# Screening of crystals that contain tin for a target band gap

Among 13 crystals that contain tin, one with a band gap of 2.65 eV (tolerance 0.10 eV) is sought. Each candidate is calculated in turn at the revPBE level in Quantum ESPRESSO 7.5. The calculations were performed on structures previously relaxed with PBE. Candidates and their known mean atomic masses:

| candidate | structure | mean atomic mass (u) |
|---|---|---|
| MgCdSn2O6 | R3 | 47 |
| Sn3Pb2C5 | C2 | 83 |
| Na4SnO4 | P-1 | 31 |
| MgSnO3 | C2/m | 38 |
| HfSn3O8 | C2 | 55 |
| SiSn | P3m1 | 73 |
| SiGeSn2 | Pm | 85 |
| TiSnPb2O6 | P4mm | 68 |
| K4SnO4 | P-1 | 38 |
| HfSi2SnO8 | P1 | 40 |
| CuSn4 | I4/mmm | 108 |
| SrSnO3 | P4/mbm | 51 |
| Hf3SnO8 | P-4m2 | 65 |

Among crystals that contain tin, a higher mean atomic mass has mostly been found together with a smaller band gap in earlier results. This trend is used to select candidates.

1. For HfSi2SnO8, the first candidate, the calculated band gap is 3.49 eV.
2. The result exceeds the target. The next candidate has a higher mean atomic mass: HfSn3O8 (55 u), which gives 2.68 eV.

The crystal therefore matches the target, and no further candidates are needed.